The share of La replaced by Y at which the lattice parameter a of LaIO (P4/nmm) reaches 4.126 Å within 0.010 Å is sought. It is determined by SevenNet-l3i5+D3(BJ) calculations with SevenNet. Runs are restricted to 0, 25, 50, 75 and 100 %, and no other settings can be used.

A first run is made at 50 %, giving 4.034 Å.

This is too low, and the direction is not yet known, so a second run is made at 0 %. It gives 4.130 Å.

The target of 4.126 Å is thus met within the tolerance, and the search is concluded after two runs.